## The mean nearest-neighbour distance of Pd (fcc) as a function of pressure

Calculations with PBEsol, run in the unnamed plane-wave code, are used to locate the pressure at which the mean nearest-neighbour distance of Pd (fcc) comes to 2.7203 Å, with a tolerance of 0.0040 Å. Calculations are available at 0, 5, 10, 15 and 20 GPa and at no other settings.

The first run, at 0 GPa, gives 2.7401 Å. With the current result too high, the next step follows from the fact that pressure usually brings the atoms closer together. That step is 10 GPa, and its value is 2.7006 Å. A straight line through the last two runs reaches the target at about 5.0 GPa. The nearest available setting is 5 GPa, which gives 2.7192 Å. That is close enough to the target of 2.7203 Å, so no further run is needed.